**Control of the band gap of K3Li3AsP (R3m) by the biaxial strain in the (11-20) plane**

The aim is to find the biaxial strain in the (11-20) plane that brings the band gap of K3Li3AsP (R3m) to 1.580 eV within 0.005 eV. We calculate this with r2SCAN+rVV10 in VASP 6.6.1. Before these calculations, the crystal structures are relaxed with PBEsol. We compute this quantity only at -1.5, -0.75, 0, +0.75 and +1.5 %.

Starting at +0.75 %, we obtain a value of 1.536 eV. The value falls short of the target. Since one run does not reveal the direction, we calculate a second point at 0 % and obtain 1.563 eV. A straight line through the last two runs reaches the target at about −0.47 %. The nearest available setting, −0.75 %, gives 1.583 eV. This run satisfies the tolerance and completes the search.